At what pressure does the density of MgAg (CsCl type) reach 7.111 g/cm³, within 0.030 g/cm³? Calculations with PBEsol+D3(BJ) in GPAW 26.7.0 were used to find out. Calculations are available only at the following settings: 0, 2, 4, 6 and 8 GPa.

The search begins at 4 GPa, which gives 6.843 g/cm³.

The value so far is too low. Since pressure raises the density, the next setting to try is 6 GPa, which gives 6.971 g/cm³.

From the last two runs, a linear estimate places the target at about 8.2 GPa. At 8 GPa, the closest available setting, the result is 7.092 g/cm³.

The search is finished: the result lies within the tolerance, reached in three runs.